# Target density of ScGaN2 (P4/mmm): search over pressure

Runs with PBE in VASP 6.6.1 determine at which pressure the density of ScGaN2 (P4/mmm) comes to 5.554 g/cm³, within 0.020 g/cm³. Calculations can be run at 0, 3, 6 and 12 GPa only.

First run at 0 GPa: 5.468 g/cm³. So far the result is too low, and because pressure raises the density, the search moves to 6 GPa: 5.632 g/cm³. A linear estimate through the last two results gives about 3.1 GPa. Nearest available is 3 GPa: 5.552 g/cm³. This meets the target within the tolerance. The search ends after three runs.